We searched 11 crystals of space group R-3 for a band gap of 1.922 eV within 0.100 eV, calculating one candidate at a time with r2SCAN in GPAW 26.7.0.

Listed below is the mean atomic mass of each candidate, already known:

```
candidate  mean atomic mass (u)
NbAl10Mo                     38
NaY2FeO6                     35
TiZnO3                       32
NbCuO3                       41
TaNbAl10                     45
ZnSiCl6                      38
MnSnO3                       44
MgAg2C2O6                    33
Si3Ge                        39
Mg6TeSO12                    25
ZrMnO3                       39
```

Earlier results for crystals of space group R-3 show that those with a higher mean atomic mass mostly have a smaller band gap, which guides the choice.

The search begins with TiZnO3, at 3.464 eV. Since the value is too high, we pick NbAl10Mo with its higher mean atomic mass (38 u) and obtain 0.000 eV. By a straight line through the last two results, the target lies at a mean atomic mass of about 35 u. The closest remaining crystal, NaY2FeO6 (35 u), gives 1.427 eV. A linear estimate from the last two results points to a mean atomic mass near 34 u, so we take MgAg2C2O6 (33 u), the nearest remaining, and get 1.875 eV. That is within tolerance. This crystal is the one looked for, and the search ends.